Selection from crystals that contain lead on the basis of band gap

Among 9 crystals that contain lead, the one with a band gap of 1.60 eV, within 0.10 eV, was sought. The band gap was calculated for one candidate at a time at the PBE0 level with VASP. All calculations were performed on geometries previously relaxed with PBE.

Values of the mean atomic mass, available for all candidates beforehand, are collected below.

| candidate | structure | mean atomic mass (u) |
|---|---|---|
| Cs4SnPb3I12 | Pm | 140 |
| Zn3PbTe2SeS | Cm | 96 |
| Pb2TeSe | R-3m | 155 |
| BaTi2PbO6 | I4mm | 54 |
| ZnPb2S3 | P-3m1 | 96 |
| Cs2SnPbI6 | Pmn2_1 | 135 |
| HfTiPb2O6 | Pmm2 | 74 |
| CsSnPbCl5 | Fmmm | 80 |
| SnPbO3 | Amm2 | 75 |

Earlier results for crystals that contain lead show that those with a higher mean atomic mass mostly have a smaller band gap. This trend was used to guide the choice of candidates.

1. For CsSnPbCl5, the first candidate, the band gap was calculated as 4.76 eV.
2. As the value was too high, Pb2TeSe was taken next because of its higher mean atomic mass of 155 u. A value of 1.62 eV was obtained.

Since this result lies within the tolerance, the search was concluded with this crystal.